Sought here is the biaxial strain in the (100) plane at which Mg2ZnO3 (I4/mmm) attains a minimum direct gap of 3.13 eV, within 0.01 eV, as calculated with PBEsol in VASP. Calculations can only be run at -1, -0.5, 0, +0.5 and +1 %.

With the first setting, -0.5 %, the value is 3.35 eV. One run leaves the direction open, and the value is too high. The second run, at -1 %, gives 3.38 eV. Since the last step moved away from the target, the search turns to 0 % on the other side, which gives 3.32 eV. Right direction, not far enough. Going further, to +1 %, gives 3.13 eV. That is close enough to 3.13 eV, so the search stops after four runs.